For B2PN (P3m1), the share of P replaced by As is varied until the band gap lies within 0.1 eV of 1.1 eV. The band gap at each setting is calculated with GFN1-xTB in tblite. Runs are available only at 0, 33.3, 66.7 and 100 %.

We begin at 100 % and obtain 0.0 eV. The first result, obtained at the outermost setting, is under the target. All remaining settings therefore lie in one direction, and the next run, with 33.3 %, gives 0.7 eV.

Moving on in the same direction to 0 % gives 1.2 eV. The search is complete after three runs, since this value is within the tolerance. Interpolation gives about 6.7 % as the setting for exactly 1.1 eV.